Sought: the biaxial strain in the (010) plane that brings the mean nearest-neighbour distance of TiNiPt2Si4 (Pm) to 2.4078 Å, within 0.0006 Å. Each run uses PBEsol in CP2K. Only the settings 0, +0.8, +1.6 and +2.4 % are available for calculation, and no values in between can be run.

The first run, at 0 %, gives 2.4028 Å. It is known that stretching a crystal usually moves its atoms apart. Because the current value is too low, the next run used +0.8 % and obtained 2.4075 Å. Since the result is within the tolerance, the search ends.